Runs at different values of the pressure were performed with r2SCAN in VASP 6.6.1 in order to bring the minimum direct gap of AlAsO3 (R3m) to 4.788 eV, within 0.006 eV. All calculations were performed on structures previously relaxed with PBE. Runs can be carried out at 0, 1.5, 3, 4.5 and 6 GPa and at no other settings.

The first calculation, at 0 GPa, gives 4.907 eV. Since the value at the extreme setting used first was too high, the search was continued on the only remaining side, with 3 GPa. A value of 4.848 eV was obtained. A linear estimate from the last two runs places the target at about 6.1 GPa. The calculation is therefore performed at 6 GPa, the closest available setting, and yields 4.789 eV. Since the deviation from 4.788 eV is within the tolerance, this setting was accepted and the search was terminated after three runs.